Calculations with PET-OMat-S in UPET are used to identify which of 9 crystals with the Heusler structure has a mean nearest-neighbour distance of 2.6299 Å, to within 0.0300 Å. They are done one candidate at a time. The mean atomic mass is already known for each candidate and is listed below.

```
candidate	mean atomic mass (u)
GaFeCo2	61
Sr2SmIn	110
AlFeCo2	50
NbRuMo2	96
AgAu2Sn	155
TaV2W	117
Y2NiIr	107
NdSmZn2	106
Zn2AuPd	109
```

For crystals with the Heusler structure, earlier results indicate that a higher mean atomic mass mostly goes with a larger mean nearest-neighbour distance, and the choice of candidates is guided by this.

We begin with AlFeCo2, which gives 2.4646 Å. Too low. We move to a higher mean atomic mass and take GaFeCo2, whose mean atomic mass is 61 u. The result is 2.4769 Å. Since the value lies below the target, NbRuMo2 follows, with its higher mean atomic mass of 96 u. It yields 2.7444 Å. The rule guiding the search and the values computed so far both point to a mean atomic mass from 61 u to 96 u. Every candidate not yet tried lies outside this interval. The search therefore ends after three runs, with NbRuMo2 closest at 2.7444 Å.